The aim of this part of the work was to locate the biaxial strain in the (0001) plane for which the effective electron mass of Cu3TeS3Cl (R3m) equals 0.53 mₑ within a tolerance of 0.05 mₑ. The calculations were carried out with r2SCAN in GPAW. All calculations were performed on structures that had previously been relaxed with PBEsol. Since runs are possible only at 0, +1, +2 and +3 %, the answer is restricted to these values.

We began at +2 %, where the calculation yields 0.36 mₑ. With the value below the target and only one run available, we probed the dependence with a calculation at +3 %, which gives 0.35 mₑ. The value moved away from the target with the last step, so a run on the opposite side, at 0 %, was carried out and gives 0.65 mₑ. From a linear estimate through the previous two runs, the target should lie at about +1.2 %. The closest setting that can be used is +1 %, and it gives 0.63 mₑ. The search closed without success. Of the two adjacent settings +1 % and +2 %, whose results enclose the target of 0.53 mₑ, +1 % comes nearer with 0.63 mₑ, but still lies outside the tolerance, as does the other. Interpolating linearly between them gives about +1.4 % for the target.